Target for this search: a volume per atom of 16.162 Å³, within 0.600 Å³, among 10 crystals of space group Pm. The candidates are calculated one by one with PBE+D3(BJ) in CP2K.

For all candidates, the mean atomic mass is available in advance. The values are as follows.

```
candidate       mean atomic mass (u)
SiGe5SnC5                         48
CuAg5Ge2                          94
Bi4Sb4Te3Se3S6                   107
AlB7P2N6                          16
Sn4Te2SeS5                        81
CuAg5Bi2                         128
Al2In4SbP5                        66
BaSrIClF2                         71
Si5GeSnC5                         33
Bi3SbTe6                         151
```

The choice is guided by a trend seen in earlier results for crystals of space group Pm: where the mean atomic mass is higher, the volume per atom is mostly larger as well.

1. The first calculation, for CuAg5Bi2, yielded 19.474 Å³.
2. The result exceeds the target. The next candidate is therefore CuAg5Ge2, whose mean atomic mass is lower at 94 u. Its result was 16.341 Å³.

The result matches the target of 16.162 Å³, so this is the crystal that was looked for. The search took two runs.